In this exercise, the strain along [010] under uniaxial stress is varied until the volume per atom of TiWBi2O8 (C2) lies within 0.01 Å³ of 12.87 Å³. The volume per atom is calculated with PET-OMat-S+D3(BJ) in UPET. The settings that can be run are -1.2, 0, +1.2 and +2.4 %, and nothing in between.

We start at 0 % and obtain 12.95 Å³.
So far the result is too high, and it is known that stretching a crystal usually gives it more volume. The search therefore continues with −1.2 % and obtains 12.87 Å³.
With this, the result is within the tolerance and we stop after two runs.